At which biaxial strain in the (100) plane does the mean nearest-neighbour distance of Ba2HfTiO6 (P4/mmm) come to 2.201 Å, within 0.002 Å? We answer this with calculations using MACE-MPA-0 in MACE. Runs are possible only at -1.6, -0.8, 0, +0.8 and +1.6 %, and the search therefore stays within this set.

We begin with a run at 0 %. It gives 2.197 Å. The current value is too low. Since stretching a crystal usually moves its atoms apart, the search moves to +0.8 %, which gives 2.202 Å.

The value falls within the tolerance. We stop the search. The runs bracket 2.201 Å, and interpolation places it at approximately +0.640 %.